The question is which share of Ni replaced by Ag gives Ni (fcc) a volume per atom of 12.1 Å³, to within 0.3 Å³. I answered it with PBEsol calculations in VASP. Runs are only available at 0, 25, 50, 75 and 100 %.

A first run at 100 % gives 16.6 Å³.
The value from the first run, at the edge of the available settings, is too high. That leaves one direction only, and 75 % gives 15.0 Å³.
A linear estimate from the last two runs points to about 30 %, so I ran the nearest setting, 25 %: 11.9 Å³.
That is close enough, so the search stops after three runs.